This search fixes the uniaxial strain along z for which GaN (wurtzite) reaches an energy above the undeformed crystal of 8.2 meV/atom, give or take 0.6 meV/atom. Calculations: PBEsol, the unnamed code. We can run the calculations only at -3, -2.4, -1.8, -1.2 and −0.6 %.

First run at −0.6 %: 0.5 meV/atom. The value so far is too low. Since the energy rises as the crystal is deformed further, the next run moves to −1.2 %, which gives 2.0 meV/atom.

The value moves toward the target but does not reach it, so we go further to −1.8 %: 4.4 meV/atom. The last step goes the right way but not far enough. We move on to −2.4 % and get 8.0 meV/atom. This is within the tolerance, so the search stops here.

The following table collects the runs above in chronological order.

| strain (%) | energy above the undeformed crystal (meV/atom) |
|---|---|
| −0.6 | 0.5 |
| −1.2 | 2.0 |
| −1.8 | 4.4 |
| −2.4 | 8.0 |